The goal is a minimum direct gap of 2.99 eV, within 0.02 eV, for Mg4ZnCdO6 (P2/m). The setting to adjust is the pressure, and each run uses PBEsol in FLEUR MaX-R8.1. The settings that can be run are 0, 4, 8, 12 and 16 GPa, and nothing in between.

We start at 0 GPa and obtain 2.54 eV. Since the starting setting was an extreme one and its result came out too low, the search can only move in one direction. Trying 8 GPa gives 2.81 eV. The last two runs, joined by a straight line, point to about 13.3 GPa. At 12 GPa, the nearest setting available, the result is 2.93 eV. The last step went the right way but not far enough, so the next run is at 16 GPa. It gives 3.04 eV. In the end, neither 12 GPa nor 16 GPa gives a result within the tolerance, although 2.99 eV lies between their results and the two settings are neighbours. The closer one is 16 GPa, at 3.04 eV. A straight line through both results hits the target near 14.2 GPa.

In the table that follows, the runs described above are given in the same order as they were run.

```json
[
  {"pressure (GPa)": 0, "minimum direct gap (eV)": 2.54},
  {"pressure (GPa)": 8, "minimum direct gap (eV)": 2.81},
  {"pressure (GPa)": 12, "minimum direct gap (eV)": 2.93},
  {"pressure (GPa)": 16, "minimum direct gap (eV)": 3.04}
]
```